For Cd4TeSeS2 (Amm2), the biaxial strain in the (100) plane is sought at which the volume per atom equals 28.09 Å³ to within 0.05 Å³. Each run uses PBEsol in GPAW 26.7.0. The available settings are limited to -1.6, -0.8, 0, +0.8 and +1.6 %.

At 0 %, the first run yields 27.60 Å³. Given that stretching a crystal usually gives it more volume and that the present value is too low, the next run uses +0.8 %. Its result is 27.83 Å³. A linear estimate from the last two runs places the target near +1.70 %. The closest setting that can be run is +1.6 %, and it gives 28.07 Å³. This run is within the tolerance, and the search concludes after three runs.